# Finding the pressure that gives VMoSn2Se8 (P2/m) the lattice parameter a we want

To find the pressure at which the lattice parameter a of VMoSn2Se8 (P2/m) comes to 6.7140 Å (within 0.0060 Å), I did a series of rev-vdW-DF2 calculations with VASP. Runs are possible at 0, 2, 4 and 6 GPa and at no setting in between.

I started at 2 GPa, which gave 6.7906 Å. With the current value too high, and given that pressure usually shortens the lattice parameters, the sensible next step was 4 GPa. It produced 6.7493 Å. A linear estimate from the last two runs gives about 5.7 GPa. Running at 6 GPa, the nearest setting available, gave 6.7123 Å. That was close enough, so the search ended after three runs.

Below is a table of all the runs described above, in the order I made them.

| pressure (GPa) | a (Å) |
|---|---|
| 2 | 6.7906 |
| 4 | 6.7493 |
| 6 | 6.7123 |